The target is a mean nearest-neighbour distance of 1.9924 Å for MgZn3O4 (R3m), with an accepted deviation of 0.0007 Å. The required biaxial strain in the (10-10) plane is found from a series of PBE calculations in VASP 6.6.1. Runs are restricted to the settings -1.5, -1, -0.5 and 0 %.

A first calculation at 0 % yields 1.9976 Å.

So far the result is too high. It is known that stretching a crystal usually moves its atoms apart. The search is therefore moved to -0.5 %, and 1.9939 Å is obtained.

The last step went in the right direction but not far enough, so the next run is made further on, at -1 %. It gives 1.9903 Å.

The target of 1.9924 Å is bracketed by the results for -1 % and -0.5 %, two adjacent settings, and no further setting can be tried. Since neither result is within the tolerance, the search is ended without a match. The closest result, 1.9939 Å, belongs to -0.5 %. Interpolating linearly gives about -0.71 % for the target.